The aim is to find the strain along [110] under uniaxial stress that brings the volume per atom of InP (zinc blende) to 26.512 Å³ within 0.007 Å³, using GFN1-xTB calculations performed in tblite. The available runs are restricted to the settings -1.5, -1, -0.5 and 0 %.

A first calculation at −0.5 % gives 26.614 Å³. As the current value is too high and stretching a crystal usually gives it more volume, the search moves to −1.5 %. The result there is 26.515 Å³. The result agrees with the target of 26.512 Å³ within the tolerance, so no further run is needed.